Among 9 crystals of space group C2/m, I wanted one with a longitudinal speed of sound of 9.9 km/s, to within 0.1 km/s. The longitudinal speed of sound was calculated with PET-OMat-S in UPET 0.3.1 for one candidate at a time. The mean nearest-neighbour distance of each candidate is already known from earlier calculations, and I list it in the table below.

| candidate | mean nearest-neighbour distance (Å) |
|---|---|
| In2NiAg | 2.685 |
| TiTaWC3 | 2.185 |
| Ti5VC6 | 2.136 |
| Fe2Co5 | 2.472 |
| Sr3Nb2S7 | 2.598 |
| Ta5VC6 | 2.203 |
| K2BiSbS4 | 2.915 |
| Al2NiRh | 2.521 |
| HfTa3C4 | 2.245 |

Earlier results for crystals of space group C2/m show that those with a larger mean nearest-neighbour distance mostly have a lower longitudinal speed of sound. I used this to guide the choice. I started with Ta5VC6, which gives 6.4 km/s. Below the target, so I went to a smaller mean nearest-neighbour distance. Ti5VC6 (2.136 Å) gives 9.9 km/s. That is close enough to 9.9 km/s, so the search ends with this crystal.